Target: a mean nearest-neighbour distance of 1.9931 Å for MgO (wurtzite), within 0.0010 Å. Setting: biaxial strain in the (11-20) plane. Method: rigid-ion Morse in LAMMPS 22 Jul 2025. Runs can be done only at -3, -1.5, 0, +1.5 and +3 %, and at no other settings.

First up is 0 %, giving 1.9858 Å. +1.5 % comes next, because the value is too low and stretching a crystal usually moves its atoms apart. This run gives 1.9925 Å. That falls within tolerance, which finishes the search in two runs.